The search covers 10 crystals that contain tellurium, with a target band gap of 0.649 eV and a tolerance of 0.060 eV. Calculations are made with PBE+D3(BJ) in SIESTA, one candidate at a time. The calculations were based on structures previously relaxed with PBEsol.

The candidates are listed with their known mean atomic mass.

\begin{tabular}{lr}
\hline
candidate & mean atomic mass (u) \\
\hline
Ga5CuTe8 (P-42m) & 102.35 \\
Cd3TeSeS (P3m1) & 95.98 \\
MgCdTe2 (P3m1) & 97.98 \\
CdHg4Te4Se (R3m) & 150.41 \\
HgCdTe2 (P3m1) & 142.05 \\
ZnTe (wurtzite) & 96.49 \\
MgCd2HgTe4 (Pm) & 120.01 \\
LiAuTe4 (P2/c) & 119.05 \\
MgZn2Te2Se (Imm2) & 81.54 \\
Mg3TeSeS (Imm2) & 51.92 \\
\hline
\end{tabular}

Among crystals that contain tellurium, a higher mean atomic mass has mostly been found together with a smaller band gap in earlier calculations, and the search is guided accordingly.

For LiAuTe4, the first candidate, the band gap comes out as 0.000 eV.

Since the value is too low, ZnTe is calculated next for its lower mean atomic mass of 96.49 u. The result is 1.573 eV.

From a straight line through the two latest results, a mean atomic mass of about 109.74 u is expected. Of the remaining crystals, Ga5CuTe8 (102.35 u) is nearest, giving 0.312 eV.

This is too low, so a crystal with a lower mean atomic mass is taken next: MgCdTe2, with 97.98 u. It gives 1.541 eV.

The search is recorded as unsuccessful after four runs. The mean atomic mass of the wanted crystal should lie between 97.98 u and 102.35 u, as inferred from the results and the rule that guided the search. Among the untried candidates, none has a mean atomic mass in that range. Of the computed crystals, Ga5CuTe8 came closest, at 0.312 eV.